For SiGe (zinc blende), the thickness of a hydrogen-capped film with (110) faces is to be found at which the minimum direct gap comes to 1.14 eV, with a tolerance of 0.07 eV. The runs are done with LDA in VASP. All structures had been relaxed beforehand, with r2SCAN. No settings other than 3.9, 7.8, 11.7 and 15.7 Å are accessible for the runs.

The first run is made at 3.9 Å, and 2.08 eV is obtained. Too high a value was returned by the first run, made at an extreme setting. This left settings on a single side, of which 7.8 Å was taken next. It gave 1.15 eV. The result lies close enough to the target, and no further runs are needed. In total, two runs were made.